The question here is which of 12 films that contain chromium has a maximum atomic spin moment of 2.24 μB, to within 0.05 μB. I calculated the maximum atomic spin moment of the candidates one after another with PBEsol, using VASP.

The following table gives the previously calculated mean nearest-neighbour distance for each candidate.

```
candidate       crystal structure                   film  mean nearest-neighbour distance (Å)
CrSnO4(100)                  Cmmm                  9.8 Å                               1.8998
CrB2(11-20)                P6/mmm                  4.4 Å                               1.8670
Cr5S4O6(001)                    –  7 Å, S at the surface                               1.8757
TaCrO4(010)                  Cmmm                 13.1 Å                               1.9401
CrSb2(101)                 I4/mcm                  4.2 Å                               2.8938
CrSb(10-10)             NiAs type                  6.8 Å                               2.6748
CrCdSe2(11-20)                R3m                  4.2 Å                               2.4820
Cr2SbTe(11-20)              P-6m2                  6.0 Å                               2.6508
NbCrO4(100)                 I-4m2                  3.9 Å                               1.8755
CrAgS2(11-20)                 R3m                  6.9 Å                               2.3092
CrO2(100)                P4_2/mnm                  8.8 Å                               1.8239
TiCrN2(110)                P4/mmm                  8.3 Å                               2.0153
```

Within films that contain chromium, earlier calculations show that the maximum atomic spin moment mostly rises together with the mean nearest-neighbour distance, such that a larger mean nearest-neighbour distance means a larger maximum atomic spin moment. The search followed this trend. The search opened with CrSb(10-10), which yielded 2.96 μB. That is too high. Moving to a smaller mean nearest-neighbour distance, I calculated CrAgS2(11-20), whose mean nearest-neighbour distance is 2.3092 Å, and found 2.90 μB. With the result too high, I selected TiCrN2(110), which has a smaller mean nearest-neighbour distance of 2.0153 Å. It yielded 2.56 μB. The result lies above the target, which calls for a smaller mean nearest-neighbour distance. I took CrB2(11-20), at 1.8670 Å, and its calculation gave 0.41 μB. A linear estimate from the last two results places the target near a mean nearest-neighbour distance of 1.9932 Å. The nearest remaining candidate is TaCrO4(010), with 1.9401 Å, which gave 2.79 μB. Drawing a straight line through the two most recent points, I expect the target at a mean nearest-neighbour distance of roughly 1.9232 Å. I therefore calculated CrSnO4(100), whose mean nearest-neighbour distance of 1.8998 Å is the closest left, and obtained 2.23 μB. With this result inside the tolerance, I identified this crystal as the one sought.